**Finding the strain along [010] under uniaxial stress at which ZnSiO3 (Imm2) reaches a target mean nearest-neighbour distance**

To find the strain along [010] under uniaxial stress that brings the mean nearest-neighbour distance of ZnSiO3 (Imm2) to 1.828 Å (tolerance 0.001 Å), we ran a series of PET-OMAD-S calculations in UPET. Only the settings -3, -2, -1 and 0 % are accessible in the present set of runs.

Our initial setting of -2 % gives 1.823 Å. At this stage the result was too low. It is known that stretching a crystal usually moves its atoms apart, so -1 % was chosen next, giving 1.828 Å. This lies within the tolerance, and the search for 1.828 Å ended after two runs.